The question here is what share of Al replaced by Ga brings the density of states near the Fermi level of ScAl2 (cubic Laves) to 0.502 states/eV per atom, to within 0.004 states/eV per atom. Calculations with r2SCAN in the unnamed code answer it. For this check, the available settings are 0, 25, 50, 75 and 100 %, so the answer has to come from one of those.

The first calculation, at 100 %, gives 0.416 states/eV per atom. The value from the first run is too low, and that run used the end setting of the range. So the only settings worth trying are on the opposite side. With 75 % the result is 0.441 states/eV per atom.

A straight line through the last two runs reaches the target at about 14 %. The nearest available setting is 25 %, which gives 0.481 states/eV per atom. The value is closer but not there yet, so 0 % is next. It gives 0.500 states/eV per atom. That is within the tolerance, so the search stops here.